Search over biaxial strain in its plane for a target minimum direct gap in SnPbI6 (single layer)

For SnPbI6 (single layer), we look for the biaxial strain in its plane that gives a minimum direct gap of 1.04 eV within 0.01 eV, using PBEsol calculations in GPAW 26.7.0. We restrict the calculations to the settings 0, +1.2, +2.4 and +4.8 %, since the setup admits no others.

At +4.8 %, the first calculation yields 1.17 eV. An extreme setting opens the search, and its result exceeds the target. The remaining candidates therefore all lie on one side. The protocol now runs +2.4 % and records 1.09 eV. Drawing a straight line through the last two results, we expect the target at about +0.9 %. The run at +1.2 %, the nearest setting, yields 1.04 eV. This lies within the tolerance, and the search ends after three runs.